The task is to find the pressure at which In5Sb3As2 (R3m) has a volume per atom of 32.978 Å³, to within 0.070 Å³, using calculations with PBE in VASP. For this task, the runs have been set up at 0, 0.5, 1 and 2 GPa and at no other settings.

At 0 GPa, where we start, the calculation gives 33.735 Å³. Since the value is too high and pressure lowers the volume per atom, there is no need to test settings on the other side. The next run, at 0.5 GPa, produces 33.331 Å³. A linear estimate from the last two runs puts the target at roughly 0.94 GPa. The nearest setting available is 1 GPa, which gives 32.951 Å³. The result is within the accepted tolerance, so we can stop.

For reference, all of these runs are collected in the following table in the order they were made.

```
pressure (GPa)  volume per atom (Å³)
0                             33.735
0.5                           33.331
1                             32.951
```